For SiGe (Ama2), we searched for the thickness of a hydrogen-capped film with (010) faces at which the electron affinity equals 3.281 eV to within 0.030 eV, using PBE as implemented in CP2K 2026.2. The crystal structures used here had been relaxed beforehand with PBEsol. Runs could be performed only at 5.5, 11.1, 16.6 and 22.2 Å.

The first run, at 16.6 Å, gives 3.815 eV.

The value is above the target. Since one run alone cannot tell us which way to go, we tried 22.2 Å next and obtained 3.869 eV.

Since the last step went the wrong way, the next setting is 5.5 Å, on the opposite side, giving 3.261 eV.

The result falls within the tolerance, which completes the search after three runs.